# Finding the pressure at which Ba2CuAuAs2 (P-6m2) reaches a given volume per atom

Using UPET 0.3.1 and PET-OMat-S, we sought the pressure at which the volume per atom of Ba2CuAuAs2 (P-6m2) comes to 26.1 Å³, with a tolerance of 0.2 Å³. We can run at 0, 2, 4, 6 and 8 GPa and at no other setting.

At 8 GPa, the starting value is 24.0 Å³. With the value too low and given that pressure lowers the volume per atom, the search continues at 4 GPa: 25.4 Å³.

From a straight line through the last two runs, the estimate is 2.0 GPa. The run at 2 GPa, nearest to it, gives 26.2 Å³. The result is within tolerance, which ends the search after three runs.